The goal is the share of Ge replaced by Si at which NbCoGe (half-Heusler) has a band gap of 1.014 eV, to within 0.010 eV. Runs use PBEsol in SIESTA. The geometries used here were relaxed with HSE06 in a separate step. Runs are restricted to 0, 25, 50, 75 and 100 %, and no other settings can be requested.

Starting at 75 %, the result is 0.816 eV. That is too low, and one run does not show which way to go, so a second run is made at 50 %. It gives 0.902 eV. A linear estimate from the last two points puts the target near 17 %. We run at 25 %, the closest setting, and get 1.010 eV. That is close enough to the target of 1.014 eV, and no further runs are needed.